The aim is to find the biaxial strain in the (111) plane that brings the mean nearest-neighbour distance of AlAs (zinc blende) to 2.4828 Å, within 0.0005 Å. Each run is a PBE calculation in ABINIT. For reference, the available settings are -1, 0, +1 and +2 %, and no others.

A first run is made at +2 %. The result is 2.4838 Å.

A value that is too high calls for a change of setting, and stretching a crystal usually moves its atoms apart. The next choice is +1 %, with a result of 2.4825 Å.

The result meets the target within the tolerance, which ends the search after two runs.

For reference, interpolating the results gives about +1.23 % as the setting for exactly 2.4828 Å.